To establish the strain along [11-20] under uniaxial stress at which the band gap of AlInAsP (P3m1) equaled 1.00 eV to within 0.02 eV, a series of G0W0@PBE calculations was run in ABINIT. Prior to these calculations, the structures were relaxed with PBE. Only the settings 0, +1.5, +3 and +4.5 % were available for the calculations.

The starting point was +3 %, with a result of 0.95 eV. The first value was too low. To find the direction of change, a run at 0 % was added, yielding 1.10 eV.

Drawing a straight line through the last two points gave an estimate of about +2.0 %. The nearest available setting was +1.5 %, which gave 1.03 eV. The search ended without a match. The neighbouring settings +1.5 % and +3 % bracketed the target of 1.00 eV, yet both results were outside the tolerance. +1.5 % came closest, at 1.03 eV, and a straight line between the two results reached the target at roughly +2.1 %.